The aim was to find, among 13 crystals that contain sulfur, one whose minimum direct gap is 0.767 eV to within 0.070 eV. I used WC in Quantum ESPRESSO and calculated one candidate at a time. The structures used here were relaxed beforehand with r2SCAN. I already had the mean atomic mass for each candidate, as given below.

| candidate | mean atomic mass (u) |
|---|---|
| CaLa2S4 (I-42d) | 63.7 |
| BePb2SeS2 (P3m1) | 94.4 |
| Cd5HgS6 (P3m1) | 79.6 |
| Mg5HgS6 (P3m1) | 42.9 |
| Zn2BeSeS2 (P3m1) | 47.1 |
| CdS (NiAs type) | 72.2 |
| Ge2Sb2S5 (Cm) | 61.0 |
| Mg4CdS5 (R3m) | 37.0 |
| ZnS (P6_3mc) | 48.7 |
| CuAgS (Cmcm) | 67.8 |
| Pb2SeS (Pmn2_1) | 131.4 |
| GaInS3 (C2/m) | 56.1 |
| Mg2Cd4Se3S3 (P3m1) | 69.3 |

I relied on a trend seen in earlier results for crystals that contain sulfur: where the mean atomic mass is higher, the minimum direct gap mostly falls.

For the first candidate, CuAgS, the minimum direct gap is 0.248 eV. Since the result is too low, the next candidate has a lower mean atomic mass. I chose ZnS (48.7 u), which gives 1.970 eV. The linear estimate from the last two results is a mean atomic mass of about 62.0 u. Among the remaining crystals, Ge2Sb2S5 with 61.0 u is nearest, and its result is 0.361 eV. A straight line through the last two results puts the target at a mean atomic mass of about 57.9 u. Of the remaining candidates, GaInS3 comes nearest, at 56.1 u. It gives 0.658 eV. After four runs, the search ends without a match. From the results so far and the rule that guided the search, I expected the wanted crystal to have a mean atomic mass between 48.7 u and 56.1 u, but none of the untried candidates falls in that range. The closest result was that of GaInS3, at 0.658 eV.